## Search among crystals that contain vanadium for a target maximum instantaneous d-shell moment

We set out to find which of 10 crystals that contain vanadium has a maximum instantaneous d-shell moment of 1.92 μB, within 0.04 μB, calculating the maximum instantaneous d-shell moment with PBEsol+DMFT in w2dynamics 1.1.5 on the bands of Quantum ESPRESSO 7.5 for one candidate at a time. The geometries entering these calculations come from an earlier relaxation with r2SCAN. The calculations assume a paramagnet at 600 K.

The maximum lasting d-shell moment of each candidate is known from earlier calculations and is listed in the table below.

```
candidate	max. lasting moment of a d shell (μB)
V2Zn5Al (C222)	2.73
Hf2NbVN4 (Cm)	0.44
VW2N3 (R32)	0.24
TiVO4 (P2_12_12_1)	0.96
VPd2 (Immm)	0.64
ZrVN2 (P4/mmm)	2.36
TiVS4 (I4_1md)	0.57
Zr3VN4 (Pm-3m)	2.51
VCo3 (Cu3Au type)	0.21
TaVAl6 (P4/mmm)	0.15
```

Within crystals that contain vanadium, earlier results show the maximum lasting d-shell moment and the maximum instantaneous d-shell moment rising together for the most part, with a larger maximum lasting d-shell moment mostly meaning a larger maximum instantaneous d-shell moment, and this informed the order of the search. The search opened with Zr3VN4, which gave 2.75 μB. This is too high, so we turned next to a crystal with a smaller maximum lasting d-shell moment, namely TiVO4, whose maximum lasting d-shell moment is 0.96 μB. It gave 1.56 μB. That was lower than wanted, so the search continued with ZrVN2, which has a larger maximum lasting d-shell moment at 2.36 μB. Its result was 2.65 μB. After three runs, the search closes without finding the crystal it was looking for. The rule behind the search, applied to the results so far, calls for a maximum lasting d-shell moment between 0.96 μB and 2.36 μB, but no candidate that remains untried lies within those bounds. Of the crystals computed, TiVO4 came closest, with 1.56 μB.